Which of 12 crystals with the Heusler structure has a Grüneisen parameter of 1.740, within 0.030? The Grüneisen parameter is computed one candidate at a time with LDA in VASP 6.6.1.

Here are the candidates with their bulk modulus, taken from earlier calculations:

| candidate | bulk modulus (GPa) |
|---|---|
| LiAlCu2 | 107 |
| TiNbRu2 | 259 |
| LiPd2Sn | 139 |
| LiGa2Ir | 150 |
| LiAlAu2 | 124 |
| LiAlAg2 | 96 |
| Li2MgIn | 37 |
| Mg2AgRh | 110 |
| LiPd2Ge | 156 |
| LiGa2Rh | 134 |
| Li2MgPb | 35 |
| TiNbMo2 | 219 |

The choice uses a trend from earlier results for crystals with the Heusler structure: where the bulk modulus is higher, the Grüneisen parameter is mostly larger too.

The first candidate is LiGa2Ir, with a Grüneisen parameter of 1.920.

Above the target. A lower bulk modulus is tried with LiAlCu2 (107 GPa), which gives 1.763.

It matches 1.740, which ends the search after two runs.